Target: a strain normal to the plane of 0.928 % for W3Mo2 (C2/m), to within 0.200 %, by varying the biaxial strain in the (010) plane. Calculations were done with PBE in VASP 6.6.1. Only -2, -1, +1 and +2 % can be used as settings for the runs.

At +2 % the result is -1.697 %. A crystal that is stretched in a plane usually gets thinner across it, as is well established. With the value too low, the search moves to -1 % and obtains 0.891 %. Close enough to 0.928 %, so the search is complete.